### Screening of crystals that contain selenium for a target minimum direct gap

The question addressed was which of 16 crystals that contain selenium attains a minimum direct gap of 0.71 eV, within 0.09 eV. The minimum direct gap was calculated successively for single candidates, using r2SCAN with GPAW. The crystal structures had been relaxed beforehand with PBEsol. Known values of the mean atomic mass for the candidates are listed as follows.

```
candidate         mean atomic mass (u)
MgZn3Se4 (I-42m)                    67
HgCdSe2 (P3m1)                     118
KLuHf2Se6 (Amm2)                   104
Mg2SeS (R-3m)                       40
Ba3Te2Se (P-6m2)                   124
Cd6Te5Se (Cm)                      116
GeSnSeS3 (P1)                       61
Cd3SeS2 (P3m1)                      80
BePbSeS (R3m)                       82
Cd2TeSe (P3m1)                     108
Rb5NaSe3 (P-62m)                    76
ZnCd3Te2Se2 (Pm)                   102
In4SeS3 (Pm)                        79
HgCdSe2 (P-4m2)                    118
Rb2Pd3Se4 (Fddd)                    90
Pb2SeS (P4/mmm)                    131
```

Among crystals that contain selenium, a higher mean atomic mass has mostly been found together with a smaller minimum direct gap in earlier results. The choice of the next candidate is guided by this. The first candidate was Rb5NaSe3, for which a minimum direct gap of 1.55 eV was obtained. Since the last result was too high, a candidate with a higher mean atomic mass was taken. For ZnCd3Te2Se2 (102 u), 0.91 eV was obtained. A linear estimate from the last two results indicated a mean atomic mass of about 110 u. The nearest remaining candidate, Cd2TeSe (108 u), yielded 0.70 eV. This crystal meets the tolerance and is recorded as the result of the search, which required three runs.